### Cd2TeSe (P-4m2): biaxial strain in the (001) plane for a specified density

For Cd2TeSe (P-4m2), the biaxial strain in the (001) plane giving a density of 5.965 g/cm³, within 0.004 g/cm³, is located through PET-OMAD-S+D3(BJ) calculations in UPET 0.3.1. Permitted settings for the runs are -2.4, -1.6, -0.8 and 0 %. Intermediate values are not available.

A first calculation at −0.8 % yields 5.991 g/cm³. The current value is too high, and stretching a crystal usually lowers its density. The search therefore moves to 0 %. The result there is 5.964 g/cm³.

This is close enough to 5.965 g/cm³. The search is complete. By interpolation, the setting for exactly 5.965 g/cm³ is about −0.030 %.